### Screening crystals that contain zirconium for a given elastic constant C13

Target: elastic constant C13 = 106.6 GPa ± 2.0 GPa. Candidates: 10 crystals that contain zirconium. Method: MACE-MPA-0+D3(BJ) in MACE, one candidate per run.

The volume per atom of each candidate is known from earlier calculations and is listed below.

| candidate | structure | volume per atom (Å³) |
|---|---|---|
| ZrPbBi2O6 | R3 | 16.008 |
| ZrHfO4 | P-4m2 | 11.309 |
| ZrZnO3 | R3c | 11.974 |
| Sr2ZrSnO6 | P4/m | 13.815 |
| Ca2ZrPbO6 | P4/mmm | 14.609 |
| ZrAl2PbO6 | P4/mmm | 10.307 |
| Sr2ZrPbO6 | P4/mmm | 14.954 |
| Ba2ZrPbO6 | P4/mmm | 15.624 |
| CsZr2BiO6 | P4/mmm | 14.808 |
| ZrHfTiSiSe8 | I-4 | 21.954 |

In earlier results for crystals that contain zirconium, the elastic constant C13 mostly falls as the volume per atom rises: a larger volume per atom goes with a lower elastic constant C13. The candidates are chosen accordingly.

The first run, on Sr2ZrPbO6, yields 68.5 GPa. Too low. Next: ZrHfO4, with a smaller volume per atom (11.309 Å³). Result: 64.7 GPa. The result for ZrHfO4 runs counter to the expected trend and moves away from the target, which shows that more than the volume per atom is involved. Further candidates are calculated. Since the value lies below the target, ZrAl2PbO6 is chosen for its smaller volume per atom of 10.307 Å³. It yields 105.9 GPa. The tolerance is met, and this crystal is the one looked for. The search took three runs.